Among 15 crystals of space group R3m, one with a minimum optical phonon frequency of 43 cm⁻¹ within 5 cm⁻¹ is the goal. We compute the minimum optical phonon frequency candidate by candidate with PBEsol in CP2K 2026.2.

Earlier calculations give the bulk modulus of each candidate, as the table below lists.

```
candidate  bulk modulus (GPa)
TiSiC2                  190.9
AlInBiP                  50.7
KPO3                     15.0
InTlSeS                  50.2
RbBrO3                   19.9
SnPbSeS                  55.1
B2PN                    217.4
GaBAsP                  100.4
Si11Ge3                  84.8
AlBAsN                  145.3
In2Ni3PBr                85.7
GePbTeS                  42.1
MgAlInO4                159.8
SrSnPCl                  23.9
GaTlAsP                  59.6
```

For crystals of space group R3m, earlier results link a higher bulk modulus to a higher minimum optical phonon frequency in most cases, and the search relies on this link. The first candidate is TiSiC2, and its minimum optical phonon frequency is 168 cm⁻¹. To bring the result down, the next candidate is Si11Ge3, whose bulk modulus of 84.8 GPa is lower. It gives 50 cm⁻¹. The value lies above the target, and GaTlAsP, with a lower bulk modulus of 59.6 GPa, comes next. The calculation yields 50 cm⁻¹. That is too high, so the next candidate has a lower bulk modulus: AlInBiP, at 50.7 GPa. It gives 40 cm⁻¹. The search therefore ends with this crystal, after four runs.